Calculations with PBE in VASP are used to find the pressure at which the density of BaPd2P2 (P4/mmm) equals 6.606 g/cm³ to within 0.010 g/cm³. Within this work, runs are possible at 0, 0.5, 1 and 2 GPa and at no other settings.

With 0 GPa as the first setting, the result is 6.503 g/cm³.

It is known that pressure raises the density. With the present value too low, the next run therefore uses 0.5 GPa, which yields 6.556 g/cm³.

A straight line through the last two runs reaches the target at about 0.97 GPa. The nearest available setting is 1 GPa, and it gives 6.607 g/cm³.

With this value inside the tolerance, the search is complete after three runs.